Question: for which biaxial strain in the (0001) plane is the strain normal to the plane of TaS2 (R3m) equal to 0.431 %, within 0.050 %? I settle it with calculations at the r2SCAN+D3(BJ) level in the unnamed plane-wave code. Runs are only possible at -2, -1, +1 and +2 %.

My first calculation is at +2 %, and the result is −0.519 %. The result is too low. I know that a crystal that is stretched in a plane usually gets thinner across it, so the next setting is +1 %. It gives −0.260 %. A linear estimate from the last two runs puts the target at about −1.7 %. I use the nearest setting, −2 %, and obtain 0.441 %. With this I have met the target of 0.431 % after three runs.